The question here is at which pressure the density of Pt (fcc) comes to 22.525 g/cm³, to within 0.050 g/cm³. Calculations with EAM in LAMMPS 22 Jul 2025 are used to find it. We are restricted here to a fixed set of settings, namely 0, 5, 10 and 15 GPa.

Our starting point is 5 GPa. There the result is 21.878 g/cm³. The result is too low. Physics helps with the next choice here: pressure raises the density. Following this, we move to 10 GPa, which gives 22.221 g/cm³. Fitting a straight line to the last two points, we expect the target at roughly 14.4 GPa. The closest available choice, 15 GPa, yields 22.544 g/cm³. This value is close enough to the target, so the search is finished.